Which of 12 platinum-doped crystals has a change in volume per atom of 2.9 %, within 0.1 %? Calculations with PBEsol in VASP answer this, one candidate at a time.

As a starting point, the following table lists the distance to the site's neighbours for each candidate, as known from earlier calculations.

```
candidate   crystal structure                      defect  mean distance to neighbours (Å)
MnCo2Si               Heusler  Pt-doped, cell of 32 atoms                            2.510
SrPd2Ge2               I4/mmm  Pt-doped, cell of 25 atoms                            2.503
NiSi2                fluorite  Pt-doped, cell of 24 atoms                            2.448
NiSi                    P2_13  Pt-doped, cell of 32 atoms                            2.498
NiS2                     Pa-3  Pt-doped, cell of 24 atoms                            2.410
Co8Si7Ge                   R3  Pt-doped, cell of 32 atoms                            2.601
Na2SO4                   Fddd  Pt-doped, cell of 28 atoms                            2.530
Y2CoAgSb2                 R3m  Pt-doped, cell of 24 atoms                            2.822
LaNi2Ge2               I4/mmm  Pt-doped, cell of 25 atoms                            2.502
Cd3Au              Cu3Au type  Pt-doped, cell of 32 atoms                            2.963
Ti2Ag                  I4/mmm  Pt-doped, cell of 27 atoms                            2.860
Ti2NbAlCo8               Pmm2  Pt-doped, cell of 24 atoms                            2.457
```

Earlier results for platinum-doped crystals show that those with a larger distance to the site's neighbours mostly have a smaller change in volume per atom. This guides the choice among the candidates.

For the first candidate, Pt-doped Y2CoAgSb2, the change in volume per atom is found to be -0.4 %.

Being too low, this points towards a smaller distance to the site's neighbours. The candidate Pt-doped NiSi2, with a distance to the site's neighbours of 2.448 Å, gives 2.9 %.

The value lies within the tolerance, so this is the crystal the search was meant to find.